The band gap of crystals that contain phosphorus: a search for a wanted value

Which of these 12 crystals that contain phosphorus has a band gap of 1.52 eV, within 0.06 eV? To find out, we calculate the band gap candidate by candidate, with LDA in ABINIT 10.8.3. All structures had first been relaxed with PBE, and the calculations were then done on those structures.

Below, the candidates are listed with their mean atomic mass, which we know beforehand.

```
candidate,structure,mean atomic mass (u)
GaAlP2,P-4m2,39.7
Al3BiSbP,P3m1,73.8
GaP,zinc blende,50.3
Li2TaPO6,R-3,32.2
AlInAsP,Pmm2,61.9
Al3InP4,P3m1,40.0
Al3SbAsP,P3m1,51.4
GaAlP2,R3m,39.7
AlInP2,R3m,50.9
GaP,I-4m2,50.3
AlSb2P3,P-3m1,60.6
AlBP2,R3m,24.9
```

To choose among the candidates, we use a trend seen in earlier results for crystals that contain phosphorus: those with a higher mean atomic mass mostly show a smaller band gap.

The calculation for AlInAsP comes first and gives 0.69 eV.

We are below the target, and a crystal with a lower mean atomic mass comes next: GaP (zinc blende), at 50.3 u. Its result is 1.36 eV.

Since the value is too low, the next candidate should have a lower mean atomic mass. We take Al3InP4, with 40.0 u, which gives 1.36 eV.

That lies below the target, so we look for a lower mean atomic mass. The choice is GaAlP2 (P-4m2), whose mean atomic mass is 39.7 u, and the result is 1.49 eV.

This is close enough to the target, so we have found the crystal in question.